We want the biaxial strain in the (0001) plane at which Al4NiHg (R-3m) has a density of 5.88 g/cm³, to within 0.01 g/cm³. To find it we run PBEsol in VASP at several settings. Runs are possible only at -3, -2, -1 and 0 %.

Starting point: -3 %, which gives 6.05 g/cm³. The current result is too high. It helps to recall that stretching a crystal usually lowers its density. Following that, we moved to -1 %, with a result of 5.94 g/cm³.

From the last two runs, a straight line predicts the target at roughly +0.1 %. The nearest setting on offer is 0 %. It yields 5.88 g/cm³. The result lies within the tolerance, and we stop the search at this point.

For reference, here are all the runs from this entry, in the order they were done.

```
strain (%)	density (g/cm³)
-3	6.05
-1	5.94
0	5.88
```